Here's a search for the share of Ge replaced by Si at which Ge (diamond) has a density of 3.15 g/cm³ (tolerance 0.10 g/cm³). All runs are MACE-MPA-0, done in MACE 0.3.16. Runs are limited to 0, 37.5, 50, 75 and 100 %, and no other settings are available.

The first run, at 0 %, gives 5.16 g/cm³.

That first value was too high, and because it came from the setting at the edge of the range, there's just one direction left to try. 37.5 % came next and gave 4.21 g/cm³.

The linear estimate from the last two runs is about 79 %. I used the nearest available setting, 75 %, and got 3.09 g/cm³.

That sits within the tolerance of the target, so no further runs are needed. Total: three runs.